I look among 12 crystals that contain hafnium for one with a Young's modulus of 228.8 GPa, within 9.0 GPa. Each candidate is calculated separately with PET-MAD-S 1.6 in UPET. Here is the formation energy of each candidate, as known from previous calculations.

| candidate | structure | formation energy (eV/atom) |
|---|---|---|
| Zr2HfCN2 | Imm2 | -1.729 |
| ZrHf2TiSi4 | Pm | -0.861 |
| Zr5HfN6 | C2/m | -1.970 |
| HfTi5Si4 | P4/m | -0.808 |
| LiHfGe | I4/mmm | -0.596 |
| HfTa2C3 | Cmmm | -0.867 |
| ZrHfTiN3 | P2/m | -1.939 |
| HfSi3Ge2C2 | Cm | 0.036 |
| HfNb5N6 | P-6m2 | -1.437 |
| Hf3NbC2N2 | Cm | -1.455 |
| Hf5C2N3 | R-3m | -1.661 |
| HfTiZn2Cu4Se8 | C2 | -0.729 |

For crystals that contain hafnium, a higher formation energy has mostly gone with a lower Young's modulus in earlier results, and this guides my choice.

I start with HfNb5N6. The calculation gives 435.8 GPa. Since the value is too high, I move to LiHfGe, whose formation energy is higher at -0.596 eV/atom. The result is 145.4 GPa. From a linear estimate through the last two results, I expect the target near a formation energy of -0.838 eV/atom. The closest remaining candidate is ZrHf2TiSi4, at -0.861 eV/atom. It yields 223.7 GPa. This is the crystal I was after, which ends the search.